To find out which biaxial strain in the (001) plane brought the mean nearest-neighbour distance of Cu5AgSn2 (Pmm2) to 2.6432 Å (within 0.0005 Å), I did a series of calculations in VASP with PBEsol. The calculations could only be run at -1.6, -0.8, 0, +0.8 and +1.6 %.

The starting point was 0 %, and the run there gave 2.6378 Å. With the result too low, I used the fact that stretching a crystal usually moves its atoms apart to pick the side of the next step. +1.6 % gave 2.6432 Å. Since that was close enough to 2.6432 Å, no further runs were needed.